So here's the problem: for SiO2 (rutile), what thickness of a film with (001) faces gives a band gap of 3.21 eV, to within 0.03 eV? We'll work it out with r2SCAN calculations in VASP 6.6.1. We can only run the calculation at a fixed set of settings, namely 4, 6.7, 9.4 and 12.1 Å.

We start at 12.1 Å and get 3.32 eV. So the opening run was at the edge of the range, and it gave too high a value. There is no room to go further out, which means every remaining candidate is on one side. We take 9.4 Å next and get 3.31 eV. We're closer but still short of the target, so we go on to 6.7 Å. That gives 3.21 eV. That is within the tolerance, so the search ends here, after three runs.